Selection by band gap among crystals with the spinel structure that contain oxygen

Calculations with PBE in FLEUR are used to identify, among 14 crystals with the spinel structure that contain oxygen, a crystal with a band gap of 3.5 eV, within 0.2 eV. Candidates are taken one at a time. Before these calculations, the structures had been relaxed with PBEsol.

For each candidate, the mean atomic mass is known in advance. The values are:

```
candidate  mean atomic mass (u)
MgIn2O4                      45
ZnGa2O4                      38
ZnIn2O4                      51
FeCo2O4                      34
PdRh2O4                      54
Li2WO4                       37
NaW2O4                       65
MgGa2O4                      33
CuRh2O4                      48
Zn2SnO4                      45
Mg2SnO4                      33
ZnAl2O4                      26
MgAl2O4                      20
Mg2TiO4                      23
```

The choice was guided by a trend found in earlier results for crystals with the spinel structure that contain oxygen: where the mean atomic mass is higher, the band gap is mostly smaller. The search begins with PdRh2O4, which gives 0.0 eV. The value falls short of the target. The next candidate therefore has a lower mean atomic mass: MgGa2O4, at 33 u, which gives 3.4 eV. This crystal is therefore the one sought.